What number of layers gives GaInS2 (P6_3mc) the minimum direct gap we want?

We want the number of layers at which GaInS2 (P6_3mc) has a minimum direct gap of 1.38 eV, to within 0.06 eV, and we find it with LDA calculations in GPAW. The crystal structures were relaxed beforehand with r2SCAN+D3(BJ), a different method from the one used for these values. Runs are possible at 1, 2, 3 and 4 layers, and at no other settings.

The first run, at 3 layers, gives 0.98 eV. The value is below the target, and it is not yet clear which way the setting should change. At 2 layers the result is 1.34 eV. That is within the tolerance, so the search ends here after two runs.